**Determination of the thickness of a film with (100) faces required for a given minimum direct gap of GeO2 (rutile)**

This section determines, by calculation with LDA in GPAW, the thickness of a film with (100) faces that gives GeO2 (rutile) a minimum direct gap of 2.053 eV to within 0.030 eV. The structures used here are those obtained earlier by relaxation with r2SCAN. At settings other than 4.4, 6.6, 8.9 and 11.1 Å, no runs could be done.

The search begins at 6.6 Å, where the result is 2.378 eV. The result exceeds the target, and one run alone does not show which way the setting should change. A second run at 11.1 Å gives 2.045 eV. This lies within the tolerance, and the search ends after two runs.